For YP (zinc blende), the volume per atom should reach 23.17 Å³, give or take 0.50 Å³. The setting varied is the pressure, and each run uses PBE in the unnamed plane-wave code. Runs are available only at the following settings: -2, -1, 0, 2.1, 4.5, 9, 15, 22.5 and 30 GPa.

The search starts at 2.1 GPa, which gives 30.03 Å³. The value so far is too high. Since pressure lowers the volume per atom, the next setting to try is 15 GPa, and it gives 25.73 Å³.

The last two runs, joined by a straight line, give an estimate of about 22.7 GPa. The next run therefore goes to 22.5 GPa, the nearest available setting, giving 24.13 Å³. Drawing a straight line through the last two results puts the target near 27.0 GPa. The closest setting on offer is 30 GPa, and it gives 22.85 Å³. This is close enough to 23.17 Å³, so no further runs are needed.

For reference, here are all the runs described above, in the order they were carried out.

<table>
<tr><th>pressure (GPa)</th><th>volume per atom (Å³)</th></tr>
<tr><td>2.1</td><td>30.03</td></tr>
<tr><td>15</td><td>25.73</td></tr>
<tr><td>22.5</td><td>24.13</td></tr>
<tr><td>30</td><td>22.85</td></tr>
</table>